This search looks for the biaxial strain in the (100) plane that brings the mean nearest-neighbour distance of HfTi7N8 (P2/m) to 2.0955 Å, with a tolerance of 0.0007 Å, using PBEsol calculations run in VASP. The available settings for this search are -1.5, -1, -0.5 and 0 %, so the answer has to be taken from these alone.

At 0 %, the starting point, the result is 2.1031 Å. With the value too high, the choice of the next setting follows from the fact that stretching a crystal usually moves its atoms apart. Accordingly, −1 % is tried next, and it yields 2.0951 Å. The search is therefore complete after two runs. If the runs are interpolated, 2.0955 Å itself corresponds to roughly −0.950 %.